Which thickness of a film with (010) faces gives TaWMo (Fmm2) a density of states near the Fermi level of 0.76 states/eV per atom, within 0.02 states/eV per atom? Calculations with PBE in VASP settle this. We can run the calculations only at 4.6, 6.9, 9.2 and 11.5 Å.

Our first run uses 4.6 Å and returns 1.16 states/eV per atom. We begin at the edge of the range and get a value that is too high. This leaves one direction open, so we continue with 9.2 Å and obtain 0.82 states/eV per atom. Since the last step helps but is too small, we go on to 11.5 Å and obtain 0.75 states/eV per atom. With this result inside the tolerance, the search is complete.